The task is to find, among 9 crystals that contain bismuth, a crystal whose effective electron mass is 1.11 mₑ within 0.04 mₑ. Calculations with LDA in GPAW 26.7.0 treat one candidate after another. A relaxation with PBE+D3(BJ) preceded these calculations and fixed the structures. The candidates and their band gaps, as found in earlier calculations, are these:

| candidate | structure | band gap (eV) |
|---|---|---|
| BiClO | P4/nmm | 2.5 |
| Bi4SeS3Cl4 | Pm | 1.5 |
| BiBr3 | P-31m | 2.4 |
| Bi4Sb4Te6SeS5 | Pm | 0.3 |
| BiAsF10 | P4/m | 2.2 |
| BiPF10 | P-1 | 1.7 |
| Bi2SeSCl2 | Pmc2_1 | 1.5 |
| ScBiSb2Te6 | Pm | 0.5 |
| BiSbS3 | P2_1/m | 0.4 |

For crystals that contain bismuth, previous calculations show a trend: the band gap and the effective electron mass mostly rise together. A larger band gap therefore suggests a larger effective electron mass.

1. The calculation for Bi4Sb4Te6SeS5, the first candidate, gives 0.22 mₑ.
2. Too low. The next candidate should have a larger band gap, so we take BiAsF10 (2.2 eV). Its result is 1.13 mₑ.

Its value matches the target of 1.11 mₑ within the tolerance, so this is the crystal the search looked for.